We determine the biaxial strain in the (100) plane at which the volume per atom of Ni3PdSi2Ge2 (Pm) reaches 13.431 Å³ within 0.020 Å³, using PBEsol calculations in VASP 6.6.1. Calculations are available only at the following settings: 0, +0.8, +1.6 and +2.4 %.

Starting at 0 %, the calculation returns 13.187 Å³. The result so far is too low. Given that stretching a crystal usually gives it more volume, +1.6 % is chosen next and yields 13.418 Å³. With this result inside the tolerance, the search concludes after two runs.